**The density of crystals of two elements: a screening study**

PBEsol+SOC calculations in the unnamed plane-wave code, done one candidate at a time, are used to find which of 13 crystals of two elements has a density within 0.20 g/cm³ of 7.24 g/cm³. We already have the mean atomic mass for each crystal, as follows.

```
candidate   structure  mean atomic mass (u)
YSn3       Cu3Au type                 111.3
TaAl3          I4/mmm                  65.5
BaSn3      Cu3Au type                 123.4
LaHg        CsCl type                 169.8
HfO2         P4_2/nmc                  70.2
Mg3Bi2          P-3m1                  98.2
SnTe        rock salt                 123.2
Li3Bi           Fm-3m                  57.4
Mg3As2          P-3m1                  44.6
TiO2         P4_2/nmc                  26.6
LaB6            Pm-3m                  29.1
ZrO2         P4_2/nmc                  41.1
PtGe            I-4m2                 133.9
```

Earlier results for crystals of two elements show that those with a higher mean atomic mass mostly have a higher density, and we use this to guide the choice.

1. The first candidate is LaHg, and its density comes out as 10.05 g/cm³.
2. This is too high, so we move to a crystal with a lower mean atomic mass: BaSn3, with 123.4 u. It gives 7.05 g/cm³.

This crystal meets the target within the tolerance, and no further candidates need to be checked.